We search 13 crystals that contain zinc for one with an effective hole mass of 0.17 mₑ, within 0.02 mₑ. Each candidate is calculated in turn with HSE06 in the unnamed code.

The table below lists the minimum direct gap of each candidate, taken from earlier calculations.

```
candidate     structure  minimum direct gap (eV)
Zn3Be2SeS4        I-4m2                     3.87
ZnSnAsP             R3m                     0.55
Zn2HgSe3             P1                     1.22
ZnWN2          P6_3/mmc                     2.37
NaZn2AlTe4        I-42m                     2.10
MgZn3C4N8          R-3m                     3.91
Zn2HgS3              P1                     1.92
TiZnCu2Se2S2       Fmm2                     1.62
Zn2HgTe3             P1                     0.77
ZnBiAsSe            R3m                     0.63
Zn3Hg2SeS4        I-4m2                     1.25
ZnS                 R3m                     3.32
ScZnAsSe            R3m                     2.65
```

Earlier work on crystals that contain zinc shows that their effective hole masses mostly grow with their minimum direct gaps, so the minimum direct gap of a candidate is a fair guide to its effective hole mass.

The first candidate is Zn2HgS3, and its effective hole mass comes out as 0.56 mₑ. The result is above the target. Next is ZnBiAsSe, with a smaller minimum direct gap of 0.63 eV, which gives 0.30 mₑ. We need a lower value, so we choose ZnSnAsP with its smaller minimum direct gap of 0.55 eV. It gives 0.16 mₑ. This is the crystal we were after, which ends the search after three runs.